The aim was to find which of 9 cadmium-doped crystals has a change in volume per atom of 1.705 %, within 0.080 %. Candidates were calculated one after another using r2SCAN in the unnamed code.

Earlier calculations provide the distance to the site's neighbours for every candidate. These values are given in the following table.

| candidate | crystal structure | defect | mean distance to neighbours (Å) |
|---|---|---|---|
| Al2GaP3 | P3m1 | Cd-doped, cell of 24 atoms | 2.52 |
| In | I4/mmm | Cd-doped, cell of 27 atoms | 3.30 |
| GaCuSiSe4 | I-4 | Cd-doped, cell of 35 atoms | 2.62 |
| MgGa2SiN4 | I-42m | Cd-doped, cell of 40 atoms | 2.18 |
| AlAs | rock salt | Cd-doped, cell of 32 atoms | 2.76 |
| PbTiO3 | P4mm | Cd-doped, cell of 40 atoms | 2.21 |
| Ag2Au7 | P-31m | Cd-doped, cell of 27 atoms | 2.91 |
| AlCo2Si2 | P-3m1 | Cd-doped, cell of 45 atoms | 2.46 |
| SrLiTiH6 | F-43m | Cd-doped, cell of 36 atoms | 1.96 |

For cadmium-doped crystals, earlier results indicate that the change in volume per atom is mostly smaller where the distance to the site's neighbours is larger. The choice of candidates follows this trend. We started with Cd-doped PbTiO3, which gave 3.752 %. The last result exceeded the target. We therefore moved to a larger distance to the site's neighbours and calculated Cd-doped Ag2Au7 (2.91 Å), obtaining 0.558 %. A linear estimate based on the last two results points to a distance to the site's neighbours of about 2.66 Å. The next candidate was therefore Cd-doped GaCuSiSe4, at 2.62 Å, which gave 1.644 %. It is therefore the crystal that was looked for. The search required three runs.